## Crystals that contain tantalum: selection by formation energy

Among 11 crystals that contain tantalum, we look for one with a formation energy of -2.550 eV/atom ± 0.030 eV/atom. Candidates are calculated one by one with PBE in GPAW.

Earlier calculations give the mean nearest-neighbour distance of each candidate:

| candidate | structure | mean nearest-neighbour distance (Å) |
|---|---|---|
| ZrTaB2 | R-3m | 2.3449 |
| TiTaW2 | P4/mmm | 2.7838 |
| Hf2TaNbC4 | P4/mmm | 2.2622 |
| TaFeNiPt | P4mm | 2.6171 |
| TaNiWMo | F-43m | 2.7097 |
| Ta2NbMoC4 | Cm | 2.1991 |
| TaNbO4 | I-4m2 | 2.0189 |
| HfTaSiGe | Pmmm | 2.6688 |
| Li2ScTaRh4 | R-3m | 2.6305 |
| TaAsP | P2/m | 2.5385 |
| Ta2NbMoC4 | Cmm2 | 2.2349 |

Since earlier results for crystals that contain tantalum mostly pair a larger mean nearest-neighbour distance with a higher formation energy, the search is guided by the mean nearest-neighbour distance.

For Ta2NbMoC4 (Cmm2), the first candidate, the formation energy is -0.215 eV/atom. The result is above the target. A smaller mean nearest-neighbour distance is needed, so TaNbO4 (2.0189 Å) comes next and gives -2.550 eV/atom. This crystal meets the target -2.550 eV/atom, and the search ends.